Finding the share of Ga replaced by Gd that gives Ga2O3 (C2/m) a chosen volume per atom

Suppose we want the volume per atom of Ga2O3 (C2/m) to be 10.61 Å³, within 0.20 Å³. At which share of Ga replaced by Gd does this happen? We find out through calculations with PBEsol, run in VASP. Only 0, 25, 50 and 100 % are available as settings for the runs, and any answer must be chosen from among them.

To get started, we calculate at 50 % and obtain 12.66 Å³. The value is above the target. Since one run does not show the direction, we try 100 % next and get 13.87 Å³.

Since the result got worse, we go in the opposite direction to 25 % and obtain 12.50 Å³. That step helped, though not enough. Going further, to 0 %, we get 10.58 Å³. That result is close enough to the target, 10.61 Å³, and the search ends after four runs.